This example searches among 12 crystals that contain tantalum. The goal is a formation energy of -0.73 eV/atom, within 0.06 eV/atom. Each run calculates one candidate with r2SCAN in VASP 6.6.1.

Each candidate's mean nearest-neighbour distance is known from earlier calculations and is shown in the table.

```
candidate    structure  mean nearest-neighbour distance (Å)
TaNb              R-3m                                 2.83
TaSiSnC           Pmm2                                 2.13
HfTa3C2           C2/m                                 2.21
Ta5NbN6             Cm                                 2.08
NaTaO3             R-3                                 2.01
ZrHf2TaSi8        C222                                 2.61
TaNb2Al7Ni2         Cm                                 2.65
Ta4Fe4Bi3Sb      P-43m                                 2.59
Ta3Si4Ge2         Fmm2                                 2.69
TaNb2AlCN3        Pmm2                                 2.13
TiTaW2Si4         Pmm2                                 2.56
TaCu3Se2S2        Cmm2                                 2.35
```

Among crystals that contain tantalum, a larger mean nearest-neighbour distance mostly goes with a higher formation energy. This is known from earlier results, and it guides our choice.

Start with TaNb. Its formation energy is 0.10 eV/atom. We are too high. A crystal with a smaller mean nearest-neighbour distance should help. TiTaW2Si4 has 2.56 Å and gives -0.18 eV/atom. A linear estimate from the last two results gives a mean nearest-neighbour distance of about 2.03 Å. Among the crystals left, NaTaO3 is nearest, at 2.01 Å. There we get -2.90 eV/atom. We are too low. A crystal with a larger mean nearest-neighbour distance should help. TaCu3Se2S2 has 2.35 Å and gives -0.67 eV/atom. So this is the crystal we wanted. The search took four runs.